**Tuning the band gap of AlGa3O6 (Cm) through the biaxial strain in the (001) plane**

Here the task is to find which biaxial strain in the (001) plane gives AlGa3O6 (Cm) a band gap of 5.126 eV, within 0.020 eV, and GLLB-SC calculations in GPAW do the work. The geometries used here come from an earlier relaxation with PBEsol. Keep in mind, though, that runs are possible at -1.6, -0.8, 0, +0.8 and +1.6 % and nowhere in between.

Beginning at 0 %, the result is 5.234 eV. We're too high, and we need a second point to see the trend, so we run at -1.6 %. The result is 5.391 eV. Drawing a straight line through the last two points puts the target near +1.10 %, so we go to +0.8 %, the closest available setting, and get 5.135 eV. That is close enough, and with three runs made the search is finished.